Finding the thickness of a film with (10-10) faces at which AlN (wurtzite) reaches a given minimum direct gap

At what thickness of a film with (10-10) faces does the minimum direct gap of AlN (wurtzite) reach 3.18 eV, to within 0.01 eV? We answer this with calculations using r2SCAN in GPAW. In this exercise the calculations can be carried out only at the settings 8.1, 10.8, 13.5 and 16.2 Å, so the answer must be chosen from among these values.

A first calculation at 10.8 Å yields 3.30 eV. This is too high, and a single run does not tell us which way to go, so we make a second run at 13.5 Å. It gives 3.38 eV. That step made things worse, so the next setting, 8.1 Å, lies on the other side. It gives 3.18 eV. The result lies within the tolerance, and the search for 3.18 eV is complete after three runs.

The table below lists all the runs described above, in the order in which they were made.

```
thickness (Å)  minimum direct gap (eV)
10.8                              3.30
13.5                              3.38
8.1                               3.18
```